Biaxial strain in the (0001) plane as a control of the in-plane stress in PdTe (NiAs type)

This section locates, by PBEsol calculations in VASP 6.6.1, the biaxial strain in the (0001) plane for which the in-plane stress of PdTe (NiAs type) equals 1.45 GPa within 0.30 GPa. Calculations are available only at -1.5, -0.75, +0.75 and +1.5 %.

At -0.75 %, the first calculation yields -1.36 GPa.

The value so far is too low. Since more stretching needs more tensile stress, the next run used +0.75 %, which gave 1.36 GPa.

The target of 1.45 GPa is thus met within the tolerance, and the search stops here.